For GaIn3Te2Se2 (single layer), we want to find the strain along the line at right angles to a shortest lattice vector under uniaxial stress at which the minimum direct gap comes to 1.264 eV, within 0.004 eV. We answer this with calculations using PBEsol in VASP. It helps to know from the start that runs are possible only at -2, -1, 0, +1 and +2 % and at no setting in between.

The search starts at −1 %, where the result is 1.251 eV. So far the value is too low. To learn which way to move, we need a second point, and we take it at +1 %. The result is 1.207 eV. A linear estimate from the last two runs puts the target at about −1.6 %. The nearest setting we can use is −2 %, which gives 1.262 eV. This is close enough to the target of 1.264 eV, so the search ends after three runs.